### Screening crystals that contain aluminium by formation energy

This part records a search among 12 crystals that contain aluminium for a formation energy of −0.47 eV/atom, within 0.10 eV/atom. Each candidate was calculated on its own with PBEsol in VASP. I already had the mean atomic mass of each candidate. The list follows.

```
candidate      structure  mean atomic mass (u)
AlIn3As2P2           R3m                 72.90
Al6TeO12             R-3                 25.34
NaAlF4              Cmcm                 20.99
AlAg2Pt2As          P4mm                117.97
Al4AsP3O16           I-4                 22.16
SrAl2Si2           P-3m1                 39.55
AlGa2N3             P3m1                 34.74
AlCoPt2              R3m                119.02
Al2Ga3InN6          P31m                 38.50
ZnAlAu      half-Heusler                 96.44
Sc2Al2SnC2           R3m                 40.94
Al5Ni4Cu           P-6m2                 43.32
```

For crystals that contain aluminium, the earlier data suggest a pattern: the mean atomic mass and the formation energy mostly rise together. So when I needed a higher formation energy, I looked at candidates with a higher mean atomic mass. For the first candidate, AlGa2N3, I obtained −0.92 eV/atom. The value lies below the target, so I went on to Al5Ni4Cu, whose mean atomic mass is higher (43.32 u). It gave −0.41 eV/atom. Since this result is within the tolerance, I stopped here. This is the crystal the search was for.